### Finding the biaxial strain in the (0001) plane that gives AlF3 (R-3c) the wanted volume per atom

To find the biaxial strain in the (0001) plane that brings the volume per atom of AlF3 (R-3c) to 11.62 Å³, within a tolerance of 0.03 Å³, a sequence of PBE calculations was run with SIESTA. In practice this question can only be addressed at 0, +1, +2 and +3 %, since these are the only settings at which runs are possible.

Starting at +3 %, one obtains 12.23 Å³. The result so far was too high, and since stretching a crystal usually gives it more volume, the next run used +2 %, which gave 12.02 Å³. A straight line through the last two runs reaches the target at about +0.1 %, and the nearest available setting, 0 %, gives 11.61 Å³. As this result falls within the tolerance around the target of 11.62 Å³, the search stopped at this point.